**Screening of crystals that contain oxygen for a chosen mean nearest-neighbour distance**

The task was to identify, among 15 crystals that contain oxygen, a crystal with a mean nearest-neighbour distance of 2.222 Å ± 0.020 Å. I calculated candidates one by one using MACE-MPA-0 in MACE.

For every candidate, the mean atomic mass was known beforehand. It is listed below.

\begin{tabular}{lrr}
\hline
candidate & structure & mean atomic mass (u) \\
\hline
CaAu2O4 & I4\_1/a & 71.1 \\
WMoO6 & Amm2 & 47.0 \\
SrSc2PbO6 & P4/mmm & 48.1 \\
Li8GeO6 & P6\_3cm & 14.9 \\
BaSr2Sn3O9 & P4/mmm & 54.2 \\
ScTaO4 & I-4m2 & 48.3 \\
CdTiO3 & R-3 & 41.7 \\
Ba3TaNbO8 & R3m & 62.6 \\
Hf2TiSi3O12 & P2 & 37.8 \\
Li2ZrNiO4 & C2/m & 28.5 \\
FeCoW2O8 & P2 & 50.9 \\
SiGe3C2S2O2 & P1 & 36.6 \\
ErNbO4 & I-4m2 & 54.0 \\
TaVMoO8 & Cm & 41.4 \\
La3ScCl4O4 & I4mm & 55.6 \\
\hline
\end{tabular}

For crystals that contain oxygen, earlier results show that a higher mean atomic mass mostly goes with a larger mean nearest-neighbour distance, and I choose the next candidate on that basis.

Starting candidate: ScTaO4, result 2.006 Å.

Since the value falls short of the target, I took La3ScCl4O4, whose mean atomic mass is higher at 55.6 u. The result was 2.501 Å.

From a straight line through the last two results, the target lies at a mean atomic mass of about 51.5 u. The run for FeCoW2O8, the nearest remaining candidate at 50.9 u, gave 1.932 Å.

By a linear estimate from the last two results, the target corresponds to a mean atomic mass near 53.3 u. The closest candidate left is ErNbO4, at 54.0 u. It gave 2.040 Å.

To bring the value up, I picked BaSr2Sn3O9, with a higher mean atomic mass (54.2 u), and got 2.231 Å.

This crystal is the one I was looking for.